This protocol describes a search for the pressure at which the volume per atom of CdAs2 (I4_122) equals 24.246 Å³ within 0.050 Å³. All runs use PBEsol in VASP 6.6.1. Keep in mind that calculations are possible at 0, 0.5, 1 and 1.5 GPa and at no other settings.

The first run, at 0 GPa, gives 24.661 Å³.

Known from physics: pressure lowers the volume per atom. With the current value too high, the search moves to 1 GPa and obtains 24.136 Å³.

The target is enclosed by the runs at 0 GPa and 1 GPa. We therefore take 0.5 GPa, between the two, and obtain 24.391 Å³.

Since 0.5 GPa and 1 GPa are adjacent settings and their results lie on opposite sides of the target of 24.246 Å³, the search cannot go further. Neither is close enough. Of the two, 1 GPa comes nearer, giving 24.136 Å³. Drawing a straight line between the two results, the target would lie at about 0.78 GPa.